# Adjustment of biaxial strain in the (110) plane to reach a target minimum direct gap in SiGeO4 (I-4)

The aim is to determine at which biaxial strain in the (110) plane the minimum direct gap of SiGeO4 (I-4) reaches 5.082 eV, within 0.010 eV. This is addressed with calculations at the revTPSS level in VASP. Structural relaxation had been performed separately, with r2SCAN, before the values reported here were computed. Calculations are available only at -2.4, -1.2, 0, +1.2 and +2.4 %.

Starting at 0 %, the calculation gives 5.228 eV. The value is higher than the target. To establish which way to proceed, a second calculation is performed at +1.2 %, which yields 5.157 eV. A straight line through the two most recent results suggests the target near +2.5 %. The closest available setting is at +2.4 %, and there the value is 5.081 eV. The result meets the target of 5.082 eV within the tolerance, so the search stops after three runs.